At which thickness of a film with (11-20) faces does the minimum direct gap of LiInTe2 (P3m1) come to 0.9 eV? The tolerance is 0.1 eV. To answer this, I ran PBEsol calculations in GPAW 26.7.0. Runs are possible only at the following settings: 4.5, 6.8, 9 and 11.3 Å.

At 4.5 Å, the first run gives 2.2 eV. A value above the target at the end of the range leaves only one direction open. The run with 6.8 Å comes next and gives 1.3 eV.

The last step went the right way but not far enough. The next run is therefore at 11.3 Å, further on. It gives 0.9 eV. This value is close enough to 0.9 eV. No further runs are needed.